## Search among crystals that contain phosphorus for a wanted Young's modulus

The aim is to identify, among 11 crystals that contain phosphorus, one with a Young's modulus of 101 GPa (within 4 GPa), calculating candidates one after another with PET-OMat-S in UPET.

For reference, the table below lists the volume per atom of all candidates, taken from earlier calculations.

```
candidate             volume per atom (Å³)
AlGa2In3P6 (C2)                       23.5
Ga2In3As3P2 (Imm2)                    25.9
KMnP2S7 (C2)                          24.9
Al3In3Sb2AsP3 (Pmm2)                  26.7
AlGa2In3P6 (P3m1)                     23.6
Nb5P6 (P6_3/mcm)                      17.2
MnFeP2 (Pmn2_1)                       11.5
Cu3AsP (Pmm2)                         16.4
KBa2PCl2 (P-6m2)                      35.6
Al3Sb2P (I-4m2)                       26.8
Ga2InAs2P (Imm2)                      24.6
```

Earlier results for crystals that contain phosphorus show that those with a larger volume per atom mostly have a lower Young's modulus. This trend guided the choice of candidates. The search opens with KMnP2S7, whose Young's modulus comes out at 18 GPa. Below target. Next is Nb5P6, chosen for its smaller volume per atom (17.2 Å³), with the result 141 GPa. As the value is above the target, AlGa2In3P6 (C2) is chosen next for its larger volume per atom of 23.5 Å³, and it gives 95 GPa. At the end of the search, no candidate matched. The results so far, combined with the rule that guided the selection, narrow the expected volume per atom to values between 17.2 Å³ and 23.5 Å³. No candidate left untried falls within these bounds. The closest result, 95 GPa, was obtained for AlGa2In3P6 (C2) over three runs in total.